**Search over biaxial strain in the (10-10) plane for the wanted strain normal to the plane of La2Se2S (P-6m2)**

The question for La2Se2S (P-6m2) is at which biaxial strain in the (10-10) plane its strain normal to the plane reaches 2.50 %, within 0.20 %. We are answering it with PBE calculations in GPAW 26.7.0. Runs are only possible at -2.4, -1.2, +1.2 and +2.4 %.

We started at -1.2 % and got 1.24 %.

Our current value is too low, and a crystal that is stretched in a plane usually gets thinner across it. That tells us which side to search, so the next setting was -2.4 %, giving 2.47 %. We are now within the tolerance of the target, so no further runs are needed. In total the search took two runs.